Matching a required elastic constant C12 within a set of crystals of space group P3m1 that contain sulfur

We are looking for an elastic constant C12 of 44.34 GPa, within 2.00 GPa, among 12 crystals of space group P3m1 that contain sulfur. The elastic constant C12 is calculated for one crystal at a time, with PBEsol in VASP 6.6.1.

We start from the volume per atom of the candidates, which earlier calculations provide:

\begin{tabular}{lr}
\hline
candidate & volume per atom (Å³) \\
\hline
Zn3CdS4 & 20.545 \\
Zn6Se5S & 21.880 \\
SrHfS3 & 22.670 \\
Zn5CdTe5S & 27.435 \\
Zn2Hg2TeS3 & 24.243 \\
Hg4Se3S & 28.151 \\
BaHfS3 & 24.426 \\
MgZn2HgS4 & 21.520 \\
Zn6TeS5 & 20.574 \\
Zn2CdS3 & 20.995 \\
Sn3TeSeS & 26.838 \\
CaHfS3 & 21.270 \\
\hline
\end{tabular}

Earlier results for crystals of space group P3m1 that contain sulfur show that those with a larger volume per atom mostly have a lower elastic constant C12. We use this to guide the choice.

As a first try we take SrHfS3. The calculated elastic constant C12 is 78.73 GPa. That's above the target. Next is Hg4Se3S, whose volume per atom is larger at 28.151 Å³, and it gives 46.31 GPa. The result is close enough, so the search can stop here with this crystal.